Searching crystals of space group R3m that contain phosphorus for a crystal of given minimum direct gap

Which of 9 crystals of space group R3m that contain phosphorus has a minimum direct gap of 1.6 eV, within 0.1 eV? The minimum direct gap is computed one candidate at a time with PBE+D3 in SIESTA 5.4.2.

The mean nearest-neighbour distance of every candidate is already known from previous calculations:

```
candidate   mean nearest-neighbour distance (Å)
Al3InAs2P2                                2.436
SnPbP2                                    2.597
Mg2PCl                                    2.482
AlInP2                                    2.423
Al7InP8                                   2.388
Mg2PBr                                    2.512
Ga5As3P2                                  2.423
Cd2PI                                     2.616
Ga2In3AsP4                                2.472
```

Among crystals of space group R3m that contain phosphorus, those with a larger mean nearest-neighbour distance have mostly had a smaller minimum direct gap in earlier results. That guides which candidate to try. The first candidate is Mg2PCl, with a minimum direct gap of 0.3 eV. As the value fell short of the target, Al7InP8, whose mean nearest-neighbour distance is smaller at 2.388 Å, was calculated next and gave 2.0 eV. Since the value is too high, the next candidate is Al3InAs2P2, whose mean nearest-neighbour distance is larger (2.436 Å). Result: 1.7 eV. This crystal fits, so the search stops.